### Protocol: the share of Li replaced by Na needed for a target mean nearest-neighbour distance of LiC (Immm)

I want to find the share of Li replaced by Na at which LiC (Immm) has a mean nearest-neighbour distance of 1.896 Å, within 0.010 Å. For this, I run PBEsol calculations in the unnamed code. The set of settings I can compute is fixed to 0, 33.3, 50, 83.3 and 100 %, and no other setting can be checked.

The first run, at 0 %, gives 1.718 Å. I began at the extreme setting of the range. That result fell short of the target, which leaves only the settings on one side. With 50 % I get 1.819 Å. I estimate the target at about 88 % with a straight line through the previous two runs. Running at 83.3 %, the nearest setting, I obtain 1.893 Å. That meets the target of 1.896 Å within the tolerance, and the search ends after three runs.